Goal: find the share of Ga replaced by Al that brings the lattice parameter a of GaInN2 (Cm) to 12.355 Å within 0.010 Å, using PBE+D3(BJ) calculations in SIESTA. Runs are available only at 0, 33.3, 66.7 and 100 %.

My first setting was 100 %, which gives 12.261 Å.

I began at one end of the available settings. The value was too low, so the only settings left to try were on one side, and I continued with 66.7 %. It gave 12.355 Å. That meets the target within tolerance. I ended the search after two runs.